Among 12 crystals that contain arsenic, we seek one with a basal-plane lattice thermal conductivity at 300 K of 23 W/(m K) within 1 W/(m K). The basal-plane lattice thermal conductivity at 300 K is calculated for one candidate at a time with PET-OMat-S in UPET.

Earlier calculations provide the transverse speed of sound for every candidate, as summarised in the following table.

```
candidate            transverse speed of sound (km/s)
Al5SbAs3P (R3m)                                   3.3
CaAs2O6 (P-31m)                                   3.7
AlGa2In2As5 (I-4m2)                               2.5
Zn2GeSnAs4 (I-4)                                  2.5
Al4CdAs4Se (R3m)                                  2.9
Ga3InSb2As2 (P3m1)                                2.3
AlGa2As2P (P3m1)                                  3.1
InAs (wurtzite)                                   2.2
Al4CdAs4Te (R3m)                                  2.7
Ga6AsN5 (P31m)                                    3.8
Al2InAsP2 (I-4m2)                                 3.3
Al2InAsP2 (P3m1)                                  3.2
```

As earlier results for crystals that contain arsenic show, candidates whose transverse speed of sound is higher usually have a basal-plane lattice thermal conductivity at 300 K that is higher as well. The search is steered by this trend.

The search starts with Al4CdAs4Se, which gives 18 W/(m K). The value lies below the target. The next candidate, Al2InAsP2 (P3m1), has a higher transverse speed of sound of 3.2 km/s and gives 35 W/(m K). A linear estimate places the target at a transverse speed of sound of about 3.0 km/s. Among the candidates still available, AlGa2As2P (3.1 km/s) lies nearest and returns 32 W/(m K). After three runs, no crystal satisfying the criterion was identified. The closest result is 18 W/(m K) for Al4CdAs4Se. According to the guiding rule and the data collected, the sought crystal should exhibit a transverse speed of sound between 2.9 km/s and 3.1 km/s, and none of the candidates not yet examined lies there.